### Finding the strain along [100] under uniaxial stress that gives Si7C (Pm) a chosen density

The task is to find the strain along [100] under uniaxial stress at which the density of Si7C (Pm) reaches 2.546 g/cm³, within 0.005 g/cm³. We answer this with r2SCAN calculations in VASP. The workflow can run calculations only at -4.5, -3, -1.5 and 0 %.

Our first setting is -1.5 %. The result is 2.530 g/cm³.

The next run uses -3 %. It was chosen because the value so far is too low and because stretching a crystal usually lowers its density. The result is 2.557 g/cm³. The search ends without a setting inside the tolerance. The target of 2.546 g/cm³ falls between the results of -3 % and -1.5 %, two neighbouring settings, but neither lands close enough. The better of them is -3 %, at 2.557 g/cm³. Linear interpolation between the two results gives about -2.4 % for the target.